We sought, among 12 yttrium-doped crystals, a crystal with a change in volume per atom of -0.741 % to within 0.100 %. Candidates were calculated one after another with PET-OMat-S using UPET. The following table gives the distance to the site's neighbours of the candidates, taken from earlier calculations.

```
candidate,crystal structure,defect,mean distance to neighbours (Å)
La2Ti2O7,Cmc2_1,"Y-doped, cell of 44 atoms",2.7120
TiO2,I4_1/amd,"Y-doped, cell of 54 atoms",2.1751
AlIn7N8,Pm,"Y-doped, cell of 32 atoms",2.2244
ZrO2,P4_2/nmc,"Y-doped, cell of 24 atoms",2.2807
Sc2O3,C2/m,"Y-doped, cell of 45 atoms",2.2707
ZrCdO3,R3c,"Y-doped, cell of 30 atoms",2.2639
BaBiO3,C2/m,"Y-doped, cell of 30 atoms",2.3009
ScAlO3,Pnma,"Y-doped, cell of 40 atoms",2.3656
GdBi2IO4,P4/mmm,"Y-doped, cell of 32 atoms",2.4082
BaO2,I4/mmm,"Y-doped, cell of 24 atoms",2.6164
LaAuPb,P6_3mc,"Y-doped, cell of 24 atoms",3.5192
ScGaN2,R-3m,"Y-doped, cell of 28 atoms",2.3169
```

Among yttrium-doped crystals, a larger distance to the site's neighbours has mostly been found together with a smaller change in volume per atom in earlier results, and the selection of candidates was guided accordingly.

For Y-doped ZrO2, the first candidate, the calculation yields 1.911 %. The value lies above the target. The next candidate, Y-doped La2Ti2O7, has a larger distance to the site's neighbours of 2.7120 Å and gives -1.273 %. A straight line through the two most recent results meets the target at a distance to the site's neighbours near 2.6399 Å. The nearest remaining candidate, Y-doped BaO2 with 2.6164 Å, gives -0.323 %. The search concluded without a match. On the basis of the results obtained and the rule that guided the selection, the desired crystal should have a distance to the site's neighbours between 2.6164 Å and 2.7120 Å, but none of the untried candidates falls within this interval. The closest result was that of Y-doped BaO2, at -0.323 %.